# A crystal of required density of states near the Fermi level, sought among crystals of three elements

The task is to find, among 11 crystals of three elements, one with a density of states near the Fermi level of 0.28 states/eV per atom to within 0.01 states/eV per atom. Candidates are calculated one by one with r2SCAN in VASP 6.6.1. The crystal structures had previously been relaxed with rev-vdW-DF2.

For all candidates the mean atomic mass is available in advance:

| candidate | mean atomic mass (u) |
|---|---|
| TlAuO2 (P4mm) | 108 |
| MnTeS (P-6m2) | 72 |
| NbWSe4 (P-6m2) | 99 |
| YVS6 (Pm) | 42 |
| PtReTe4 (P2/m) | 149 |
| PtMoS4 (P-6m2) | 70 |
| Ag4NCl (P-6m2) | 80 |
| PdSb2S6 (C2/m) | 60 |
| Si5GeC4 (R3m) | 26 |
| In2PN (P-3m1) | 69 |
| CdSnS2 (P4/nmm) | 74 |

Earlier results for crystals of three elements show that those with a higher mean atomic mass mostly have a higher density of states near the Fermi level. This guides the choice of candidate.

1. The first candidate is In2PN, with a density of states near the Fermi level of 0.34 states/eV per atom.
2. With the result above the target, PdSb2S6 follows, having a mean atomic mass of 60 u, which is lower. Its result is 0.28 states/eV per atom.

PdSb2S6 meets the target with 0.28 states/eV per atom, after two runs.